A prescribed density for Ba2SrTi3O9 (Cmmm) and the pressure required to reach it

The aim is to find the pressure that brings the density of Ba2SrTi3O9 (Cmmm) to 6.09 g/cm³, within 0.03 g/cm³. This is done by a sequence of calculations with PBEsol in GPAW 26.7.0. The settings open to calculation are restricted to 0, 5, 10 and 20 GPa.

The starting point is 0 GPa, for which 5.82 g/cm³ is found.

The value obtained so far is too low. Since pressure raises the density, the next run is made at 10 GPa, which gives 6.11 g/cm³.

With this result the target of 6.09 g/cm³ is reached within the tolerance, and the search is ended.

If the runs are interpolated, exactly 6.09 g/cm³ corresponds to about 9.31 GPa.